Which of 12 films with (11-20) faces has an electron affinity of 2.29 eV, within 0.07 eV? The electron affinity was calculated with PBE in VASP, one candidate at a time.

Earlier calculations give the following values of band gap for the candidates.

```
candidate,crystal structure,film,band gap (eV)
MgCdTe2(11-20),P3m1,11.4 Å,1.8
AlInSbAs(11-20),R3m,6.6 Å,0.4
ZnCdTe2(11-20),R3m,9.0 Å,1.5
In2SbP(11-20),R3m,4.4 Å,1.5
Na3I2Cl(11-20),P-3m1,4.4 Å,3.6
AlInAs2(11-20),R3m,6.3 Å,0.5
ZnCdSe2(11-20),R3m,4.2 Å,2.1
MgZnO2(11-20),P-6m2,5.3 Å,1.3
SrCaTeS(11-20),R3m,6.6 Å,1.3
MgZn3Se2S2(11-20),P3m1,6.0 Å,2.4
ZnSiN2(11-20),R3m,6.1 Å,1.4
Al3InP4(11-20),P3m1,4.0 Å,2.2
```

The choice is guided by earlier results for films with (11-20) faces. In these, crystals with a larger band gap mostly have a smaller electron affinity.

The first candidate is MgZn3Se2S2(11-20), whose electron affinity comes out at 3.55 eV.

Above the target, so the search turns to a larger band gap. For Na3I2Cl(11-20), with a band gap of 3.6 eV, the result is 2.32 eV.

So this is the crystal we were after, and no further candidates need checking.